We look for the biaxial strain in the (001) plane that brings the band gap of Si2GeN4 (P2_1/m) to 3.27 eV, allowing a deviation of 0.01 eV. Each run uses PBE in VASP. The available settings are -0.8, 0, +0.8 and +1.6 %, and no other values can be run.

The search begins with a run at 0 %, which gives 3.37 eV.

This is too high, and a single run does not show which way to go, so a second run is made at -0.8 %. It gives 3.45 eV.

A straight line through the last two runs reaches the target at about +1.00 %. The nearest available setting is +0.8 %, which gives 3.27 eV.

That result is close enough to 3.27 eV, and the search stops after three runs.